### The density of LiInCuS3 (Imm2) as a function of pressure

For LiInCuS3 (Imm2), we need the pressure at which its density comes to 4.147 g/cm³ within 0.020 g/cm³. We find it with PBE runs in VASP 6.6.1. Any run has to use one of 0, 1.5, 3, 4.5 and 6 GPa.

Starting at 0 GPa, the calculation yields 4.046 g/cm³. The value so far is too low. Since pressure raises the density, the next run uses 1.5 GPa, which gives 4.160 g/cm³. This lies within the tolerance of the target, so the search ends after two runs.